Which of 13 crystals of space group P4/mmm has a density of 6.290 g/cm³ within 0.400 g/cm³? To answer this, candidates were calculated one after another using r2SCAN as implemented in the unnamed plane-wave code. The mean atomic mass of each candidate is already known and is listed below.

```json
[
  {"candidate": "Sc2SnPbO6", "mean atomic mass (u)": 51},
  {"candidate": "K2PdCl4", "mean atomic mass (u)": 47},
  {"candidate": "InBi2BrO4", "mean atomic mass (u)": 85},
  {"candidate": "ZnSnPF", "mean atomic mass (u)": 59},
  {"candidate": "TiAgIr2", "mean atomic mass (u)": 135},
  {"candidate": "HgPtTeSe", "mean atomic mass (u)": 151},
  {"candidate": "GaRh5P", "mean atomic mass (u)": 88},
  {"candidate": "W2SiC", "mean atomic mass (u)": 102},
  {"candidate": "AlCu3", "mean atomic mass (u)": 54},
  {"candidate": "TaAl5Rh4", "mean atomic mass (u)": 73},
  {"candidate": "Al2Cu", "mean atomic mass (u)": 39},
  {"candidate": "TiMo7", "mean atomic mass (u)": 90},
  {"candidate": "NbWGe4", "mean atomic mass (u)": 95}
]
```

The choice of the next candidate draws on earlier results for crystals of space group P4/mmm, in which a higher mean atomic mass was mostly accompanied by a higher density. We began with K2PdCl4, obtaining a density of 2.649 g/cm³. Since the result is too low, a candidate with a higher mean atomic mass was selected, namely GaRh5P (88 u), which gives 10.477 g/cm³. This is too high, so a crystal with a lower mean atomic mass was chosen next: Sc2SnPbO6, with a mean atomic mass of 51 u. It gives 6.453 g/cm³. This crystal is therefore the one sought, and the search ends here.